Search over biaxial strain in the (110) plane for a target density of BAs (zinc blende)

For BAs (zinc blende), the biaxial strain in the (110) plane is varied until the density is within 0.010 g/cm³ of 5.243 g/cm³. All runs use HSE06 in VASP. Runs exist for -1, 0, +1 and +2 % only. Other settings are not covered.

The search starts at -1 %, which gives 5.336 g/cm³. Value so far: too high. Physically, stretching a crystal usually lowers its density. The search therefore moves to +1 %, with the result 5.156 g/cm³. The last two runs, joined by a straight line, give an estimate of 0.0 %. At 0 %, the nearest setting available, the result is 5.246 g/cm³. The result matches 5.243 g/cm³ within the tolerance. The search ends after three runs.